# Biaxial strain in the (100) plane and the in-plane stress of Sr3HfTi2O9 (P4/mmm)

Calculations with PBEsol in VASP 6.6.1 show at which biaxial strain in the (100) plane the in-plane stress of Sr3HfTi2O9 (P4/mmm) comes to 1.705 GPa, within 0.400 GPa. We can compute results at -1, -0.5, +0.5 and +1 %, and at no other setting.

The first run, at -0.5 %, gives -2.074 GPa.

A value that is too low calls for a change of setting. Since more stretching needs more tensile stress, the change went toward +1 %. This gave 3.817 GPa.

A linear estimate from the last two runs points to about +0.46 %. We run the closest setting, +0.5 %, and get 1.961 GPa.

This matches the target within the tolerance, so the search ends after three runs.